We want to find the pressure at which CaF2 (fluorite) has a band gap of 9.97 eV, give or take 0.05 eV. To do so, we run calculations with HSE06@PBE in GPAW. These calculations start from structures that had already been relaxed, using PBEsol rather than the method applied here. Only the following settings can be computed: 0, 4, 8 and 16 GPa.

The search opens at 4 GPa, with a result of 9.77 eV. This falls short of the target. One result alone cannot tell us the direction to go, so we try 16 GPa next and get 10.41 eV. Drawing a straight line through the two most recent results points to about 7.8 GPa. We take the closest setting, 8 GPa, and get 9.99 eV. With this, the target of 9.97 eV is met within the tolerance, and no further runs are needed.